Finding the pressure at which FeSbO2F2 (C2/c) reaches a chosen density

For FeSbO2F2 (C2/c), the question is what pressure gives a density of 5.39 g/cm³, within 0.03 g/cm³. Runs at different settings were calculated in VASP with r2SCAN. No settings other than 0, 2, 4, 6 and 8 GPa can be used in the calculations.

At 6 GPa, the first calculation gives 5.64 g/cm³.

Because pressure raises the density, and the value at this point is too high, it makes sense to move to 2 GPa. This run gave 5.38 g/cm³.

This meets the target of 5.39 g/cm³ within the tolerance, and the search ends.

If the runs are interpolated, the setting for exactly 5.39 g/cm³ comes out as about 2.15 GPa.